Calculations with PBE in GPAW 26.7.0 were run on 10 crystals that contain potassium, one at a time, to find one whose elastic constant C33 reached 57.40 GPa within 1.00 GPa. For each candidate the volume per atom had been calculated before. The table gives these values.

```
candidate,structure,volume per atom (Å³)
K4BeAsP,R3m,33.69
K2TiF6,P-3m1,15.53
K2O,P-3,21.59
KInBr2,P-3m1,37.77
KNa2PS4,I-42m,25.74
K2IBr,P4/mmm,36.72
KLaHf2O6,P4/mmm,14.19
K2MgI4,I4/mmm,43.48
KAg2PS4,I-42m,23.48
K2Si2Pb2O7,P-3,17.21
```

Among crystals that contain potassium, a larger volume per atom had mostly gone with a lower elastic constant C33 in earlier results. The search was steered by this.

Run 1 was on K2O. The elastic constant C33 came to 24.79 GPa.

The last result was below the target. Next was K2Si2Pb2O7, chosen for its smaller volume per atom of 17.21 Å³, and it gave 57.11 GPa.

Its result lay within the tolerance, so this was the crystal looked for. The search ended after two runs.